Search for a target surface energy among films with (100) faces that contain selenium

The search looks among 10 films with (100) faces that contain selenium for one with a surface energy of 0.38 J/m², within 0.01 J/m². Candidates are calculated one by one with PBEsol in VASP 6.6.1.

For each candidate, the mean nearest-neighbour distance is known from earlier calculations:

```
candidate	crystal structure	film	mean nearest-neighbour distance (Å)
Zn3Te2Se(100)	Imm2	8.4 Å	2.47
MgCd4Se4S(100)	Imm2	4.3 Å	2.51
TlAuSe2(100)	I-4m2	5.5 Å	2.60
LiBiTeSe(100)	Pmn2_1	4.4 Å	2.75
In2AgAsSe2(100)	I-4m2	6.4 Å	2.59
Zn4CdSe5(100)	I-4m2	8.1 Å	2.42
Zn5Te2Se3(100)	Imm2	6.2 Å	2.44
Cu3Se2(100)	P-42_1m	9.4 Å	2.34
Zn5TeSe2S2(100)	Imm2	6.0 Å	2.35
SbSe3(100)	P4/mmm	11.6 Å	2.71
```

The choice among films with (100) faces that contain selenium is guided by earlier results. Within films with (100) faces that contain selenium, a larger mean nearest-neighbour distance mostly comes with a lower surface energy. TlAuSe2(100) comes first and gives a surface energy of 0.20 J/m². Since the value is below the target, MgCd4Se4S(100) is chosen for its smaller mean nearest-neighbour distance of 2.51 Å. Its result is 0.33 J/m². By a straight line through the two latest results, the target lies near a mean nearest-neighbour distance of 2.48 Å. The nearest remaining candidate is Zn3Te2Se(100), with 2.47 Å, which gives 0.34 J/m². With the value too low, the next candidate is Zn5Te2Se3(100), with a smaller mean nearest-neighbour distance (2.44 Å). It yields 0.39 J/m². This crystal meets the target of 0.38 J/m², so the search stops here.